**Matching a target mean nearest-neighbour distance within a set of crystals that contain cobalt**

The question is which of 10 crystals that contain cobalt reaches a mean nearest-neighbour distance of 2.67 Å within 0.01 Å. Calculations with PBEsol in GPAW address one candidate at a time.

Candidates, with mean atomic mass as already known:

| candidate | structure | mean atomic mass (u) |
|---|---|---|
| Co2Ge | Pnma | 63.50 |
| MnFe2Co5Pt2 | P4mm | 85.15 |
| TiCo6Si2Ge4 | P-6m2 | 57.55 |
| Co5CuPt2 | P3m1 | 93.55 |
| TaCoRuMo | Pmmm | 109.23 |
| V2CoRuSi2 | R-3m | 53.01 |
| FeCo3Cu3W | P-4m2 | 75.89 |
| Al4Co3Ni | R3 | 42.93 |
| MnCoB2 | P2_1/m | 33.87 |
| CoCu | P3m1 | 61.24 |

Guide for the choice: in earlier results on crystals that contain cobalt, those with a higher mean atomic mass mostly had a larger mean nearest-neighbour distance. The first candidate is Co2Ge, with a mean nearest-neighbour distance of 2.35 Å. Below target. TaCoRuMo, whose mean atomic mass is higher at 109.23 u, gives 2.66 Å. This crystal satisfies the search for 2.67 Å. Total: two runs.